Finding the biaxial strain in the (010) plane that gives Al2GaN3 (Cm) a chosen band gap

Our task is to find the biaxial strain in the (010) plane for which the band gap of Al2GaN3 (Cm) comes to 4.680 eV, allowing a deviation of 0.010 eV. The calculations are done with HSE06@PBE in GPAW. The structures themselves come from an earlier relaxation with PBEsol, not from the method used for the properties. The calculations can only be run at the following settings: -1.5, -0.75, 0, +0.75 and +1.5 %.

To start, we try 0 %, which gives 4.708 eV. That is higher than we want. One run alone does not show which way the setting should change, so a second run follows at -0.75 %, giving 4.772 eV. Since the result moved further from the target, we switch to the other side and run at +0.75 %, which yields 4.635 eV. The target of 4.680 eV falls between the results of the neighbouring settings 0 % and +0.75 %. Because neither result is within the tolerance and there is nothing in between to try, the search ends here. The closest result, 4.708 eV, comes from 0 %. A straight-line estimate between the two gives about +0.29 %.